The question is which of 11 crystals of space group I4/mmm that contain ruthenium has a formation energy of -0.675 eV/atom, within 0.080 eV/atom. The formation energy was calculated for one candidate at a time, with PBE in Quantum ESPRESSO 7.5. The mean nearest-neighbour distance of each candidate is known from earlier calculations and is listed below.

```
candidate  mean nearest-neighbour distance (Å)
Ba3Ru2O7                                  2.21
Ru2Ge3                                    2.62
Ta3NbRu4                                  2.72
CaRu2Ge2                                  2.61
RuSi2                                     2.51
TaNbRu2                                   2.76
Pt4Ru                                     2.73
PtRu4                                     2.64
IrRu4                                     2.68
Co4RuSi10                                 2.33
Ca3Ru2O7                                  2.07
```

Earlier results for crystals of space group I4/mmm that contain ruthenium show that those with a larger mean nearest-neighbour distance mostly also have a higher formation energy, and this is used to guide the choice of candidates. For the first candidate, RuSi2, the formation energy comes out as -0.227 eV/atom. The value is too high. Moving to a smaller mean nearest-neighbour distance, the next candidate was Co4RuSi10, with 2.33 Å, and it gave -0.409 eV/atom. A linear estimate from the last two points places the target near a mean nearest-neighbour distance of 2.07 Å. The closest remaining candidate is Ca3Ru2O7, at 2.07 Å, which yielded -1.922 eV/atom. Draw a straight line through the last two points. It reaches the target at a mean nearest-neighbour distance of roughly 2.28 Å. Ba3Ru2O7, at 2.21 Å, is the closest match left. It gives -1.915 eV/atom. I have to report that the search did not turn up the crystal. From the data collected so far, and following the selection rule, its mean nearest-neighbour distance ought to lie between 2.21 Å and 2.33 Å. No candidate that has not yet been tried sits in that window. For reference, the closest result was -0.409 eV/atom for Co4RuSi10.